The question is which of 12 crystals of space group I-42d has an effective electron mass of 0.365 mₑ, within 0.020 mₑ. I calculated the effective electron mass for one candidate at a time, with LDA in VASP 6.6.1. I looked up the minimum direct gap for each candidate in earlier calculations. The table below lists them.

| candidate | minimum direct gap (eV) |
|---|---|
| Si2PbN4 | 1.18 |
| TiZnN2 | 2.45 |
| TiCdN2 | 2.53 |
| B2SeC | 0.58 |
| AuBS2 | 1.72 |
| B2CS | 1.20 |
| MgSiP2 | 1.13 |
| MgTiN2 | 2.67 |
| MgSiAs2 | 1.05 |
| CaSiN2 | 4.13 |
| MgSiN2 | 3.57 |
| AgPN2 | 2.79 |

Earlier results tell us something about crystals of space group I-42d. When the minimum direct gap is larger, the effective electron mass is mostly larger too. I relied on that. The first candidate is MgSiP2. Its effective electron mass comes out as 0.343 mₑ. This falls short. B2CS has a larger minimum direct gap, 1.20 eV, so I tried it next. It gives 0.355 mₑ. This is the one. The search among the crystals stops here.